We determine at what pressure the lattice parameter a of TiSi2 (Fddd) comes to 4.767 Å within a tolerance of 0.006 Å. The calculations are carried out with r2SCAN in VASP 6.6.1. The setup permits computations at 0, 3, 6 and 9 GPa, and no further settings are included in the series.

A first calculation at 6 GPa gives a value of 4.722 Å.

As the current result is too low and pressure usually shortens the lattice parameters, the search continues on the side this indicates, with 3 GPa. That run gives 4.752 Å.

The change moved the value toward the target without reaching it. The next run is therefore made further on, at 0 GPa, and yields 4.784 Å.

Between the neighbouring settings 0 GPa and 3 GPa the result passes the target of 4.767 Å, but neither lies within the tolerance, so no setting is found. The nearest is 3 GPa, which gives 4.752 Å. A linear interpolation between the two results reaches the target at roughly 1.6 GPa.

All calculations made in the course of this search appear in the table below, in the order in which they were run.

| pressure (GPa) | a (Å) |
|---|---|
| 6 | 4.722 |
| 3 | 4.752 |
| 0 | 4.784 |